Calculations with PBE in VASP were used to determine at which pressure the lattice parameter c of TiNiSi (Pnma) came to 6.995 Å, within 0.005 Å. Runs were possible at 0, 3, 6 and 9 GPa and at no intermediate or further settings.

Starting at 0 GPa, the first result was 7.030 Å.

Because pressure usually shortens the lattice parameters, and the value obtained so far was too high, the appropriate next setting was 3 GPa. It gave 6.995 Å.

Since this fell within the tolerance, the search stopped after two runs.